Problem: determine the pressure that gives SnO (Cmce) a minimum direct gap of 1.446 eV ± 0.020 eV. Method: LDA, as run in FLEUR MaX-R8.1. The structures were not relaxed with the method used here but were obtained earlier with HSE06+D3. Calculations are available only at the following settings: 0, 2, 4 and 6 GPa.

We begin at 6 GPa, which yields 1.388 eV. An extreme setting was used first, and the value it produced is below the target. Because no setting lies further out, the search proceeds inward to 2 GPa, which gives 1.548 eV. The last two results, joined by a straight line, meet the target at about 4.5 GPa. At 4 GPa, the available setting closest to this, the result is 1.456 eV. The target is reached at 4 GPa, with 1.456 eV, after three runs in total.